Tuning the density of ZnO (zinc blende) through the share of Zn replaced by Cd

This section searches for the share of Zn replaced by Cd at which ZnO (zinc blende) has a density of 6.06 g/cm³, within 0.04 g/cm³. The runs use PBE in the unnamed code. Results are available for 0, 25, 50, 75 and 100 %, and nowhere in between.

At 0 %, the starting run gives 5.49 g/cm³. Starting from an end of the range produced a value that was too low, so all remaining candidates lie on one side. Next in line is 50 %, with a result of 6.04 g/cm³. Since this lies within the tolerance of the target, no further runs are needed.